Suppose we need the density of Y2Sc2Ga2InN7 (Imm2) to be 6.087 g/cm³, within 0.020 g/cm³. We find the biaxial strain in the (010) plane that achieves this by calculating with PBEsol in the unnamed code at one setting after another. Runs were not possible at arbitrary settings. We could use -1, 0, +1 and +2 % and no others.

To start, we try 0 %, which gives 6.213 g/cm³. The result so far is too high. Since stretching a crystal usually lowers its density, the next setting should lie on the side that corrects this, so we ran +2 %, which gave 6.060 g/cm³.

With the target between the values found at 0 % and +2 %, +1 % is a sensible next choice, as it lies between them. It yields 6.136 g/cm³. We were not able to reach the target within the tolerance. It lies between the results for +1 % and +2 %, two neighbouring settings, and no setting exists between them. The best we can report is +2 %, with 6.060 g/cm³. A linear estimate places the target of 6.087 g/cm³ at about +1.6 %.